Which of the crystals of three elements has the wanted maximum atomic spin moment

Aim: among 13 crystals of three elements, find one with a maximum atomic spin moment of 0.60 μB, within 0.10 μB. Candidates are calculated one by one with AM05 in VASP 6.6.1.

Earlier calculations give the mean nearest-neighbour distance of each candidate, as listed below.

```
candidate         structure  mean nearest-neighbour distance (Å)
CoNi2Pd               F-43m                                 2.47
HfV3O8                P-4m2                                 1.91
TiTaO4              P-42_1m                                 1.99
TiCr3N4               Pm-3m                                 2.06
VCuO2              P6_3/mmc                                 1.89
LaCrO3     cubic perovskite                                 2.09
MnCoPd2                Pmmm                                 2.63
ZrCrN2                P-6m2                                 2.13
CoNi2Cu               F-43m                                 2.40
MnNi2Sb             Heusler                                 2.58
LiMn2S4              spinel                                 2.32
FeCo2Sn3               Cmmm                                 2.59
CrWN2                  Imm2                                 2.06
```

Earlier results for crystals of three elements show that those with a larger mean nearest-neighbour distance mostly have a larger maximum atomic spin moment. This guides the choice here, though the rule is drawn from crystals of three elements only. First candidate: CoNi2Cu. It gives 1.64 μB. Too high. The next candidate should have a smaller mean nearest-neighbour distance, so ZrCrN2 (2.13 Å) is tried. It gives 1.64 μB. Since the value is too high, VCuO2 is chosen for its smaller mean nearest-neighbour distance of 1.89 Å. Its result is 0.24 μB. Since the value is too low, TiTaO4 is chosen for its larger mean nearest-neighbour distance of 1.99 Å. Its result is 0.60 μB. Having found the crystal that meets the target, the search stops after four runs.